At which strain along a shortest lattice vector under uniaxial stress does the minimum direct gap of InSnBiTe4 (single layer) reach 0.733 eV, within 0.005 eV? We answer this with PBEsol calculations in GPAW 26.7.0. The search is limited to 0, +1, +2 and +3 %. Runs at other settings are not possible.

A first calculation at 0 % returns 0.630 eV.

After a first run at the end of the range that came out too low, only one direction is left. +2 % gives 0.694 eV.

A straight line through the last two runs reaches the target near +3.2 %. The closest available setting is +3 %, which gives 0.733 eV.

That is close enough to 0.733 eV. The search stops after three runs.

The table below lists all runs in the order they were made.

```
strain (%)  minimum direct gap (eV)
0                             0.630
2                             0.694
3                             0.733
```